Biaxial strain in the (100) plane and the maximum zone-centre phonon frequency without LO shift of SiO2 (Imma): locating a target value

Find the biaxial strain in the (100) plane for which the maximum zone-centre phonon frequency without LO shift of SiO2 (Imma) equals 1275 cm⁻¹, within 3 cm⁻¹. The calculations use r2SCAN and run in the unnamed code. The runs can be done at -0.8, 0, +0.8 and +1.6 %. No other settings are possible.

We start at 0 %. The result is 1260 cm⁻¹.
We are too low, but one run cannot show the way. The next run is at −0.8 %. It gives 1277 cm⁻¹.
This is within the tolerance, so the search ends.
The exact target of 1275 cm⁻¹ would lie at about −0.706 %, by interpolation between the runs.